A target transverse strain of -0.60 % for Ta2W2CN (P2/m), within 0.06 %, is approached by varying the strain along [100] under uniaxial stress, with each run computed using r2SCAN in VASP. Runs could be performed at -1.5, -0.75, +0.75 and +1.5 % only.

A value of 0.59 % results from the initial calculation at -1.5 %. +0.75 % was tried next, because the value so far was too high and a crystal that is stretched in one direction usually shrinks across it. It gave -0.30 %.

Linear estimation based on the last two runs gives a setting of about +1.51 %. The run at +1.5 %, the closest available, results in -0.58 %. With this value, the target of -0.60 % is reached within the tolerance after three runs, and the search was stopped.